### Tuning the formation energy of CaIrO3 (Cmcm) by varying the share of O replaced by S

We look for the share of O replaced by S that brings the formation energy of CaIrO3 (Cmcm) to -1.4633 eV/atom, with a tolerance of 0.0400 eV/atom, using SevenNet-l3i5 calculations in SevenNet 0.13.0. Calculations can only be run at the following settings: 0, 16.7, 66.7, 83.3 and 100 %.

The first calculation is made at 100 % and gives -0.8765 eV/atom. At the extreme setting the value is too high. With no setting further out to try, the search has to continue on the opposite side, and 83.3 % is the next candidate. Its result is -0.8898 eV/atom. That moved the value the right way, though not far enough. Going further, to 66.7 %, gives -0.9979 eV/atom. The direction was right but the step too short, so we continue to 16.7 %, which gives -1.4362 eV/atom. This result is close enough to the target, so no further runs are needed.